The task is to find the biaxial strain in the (001) plane at which the density of Ca4Mg7Zn (Amm2) reaches 2.036 g/cm³, within 0.004 g/cm³. We answer this with MACE-MPA-0 calculations in MACE. The available settings are -1, 0, +1 and +2 %. Nothing in between can be computed.

We start at 0 % and get 2.007 g/cm³.

A value that is too low has to be corrected, and because stretching a crystal usually lowers its density, the correction means going to -1 %. That run gives 2.035 g/cm³. This value is close enough to the target, and we stop after two runs.